**Which crystal fits? A target mean nearest-neighbour distance among crystals that contain iodine**

This search covers 9 crystals that contain iodine. The goal is a mean nearest-neighbour distance of 2.35 Å, within 0.02 Å. Candidates are calculated one at a time with LDA in SIESTA.

Each candidate comes with a known mean atomic mass. Here are the values.

| candidate | mean atomic mass (u) |
|---|---|
| MgSiI2O2 (Pmm2) | 56.36 |
| Li3Ag3I5Br (P3m1) | 88.24 |
| MgPbI2O2 (Pmm2) | 86.22 |
| AgBiPI (R3m) | 118.68 |
| Cu3AgI4 (P-43m) | 100.76 |
| TaSbI (P3m1) | 143.20 |
| MgGeI2O2 (Pmm2) | 63.79 |
| MgSnI2O2 (Pmm2) | 71.47 |
| WMoBi2I2 (P-6m2) | 158.59 |

We know something about crystals that contain iodine from earlier results. Their mean atomic mass and mean nearest-neighbour distance mostly rise together. So a candidate with a higher mean atomic mass likely has a larger mean nearest-neighbour distance.

The first calculation is for WMoBi2I2. It gives 2.84 Å. The last result is too high. We therefore try Cu3AgI4, whose mean atomic mass of 100.76 u is lower. This gives 2.60 Å. We are above the target. Next is MgSnI2O2, with a lower mean atomic mass of 71.47 u. Its result is 2.35 Å. The tolerance is met. We have found the crystal we were looking for.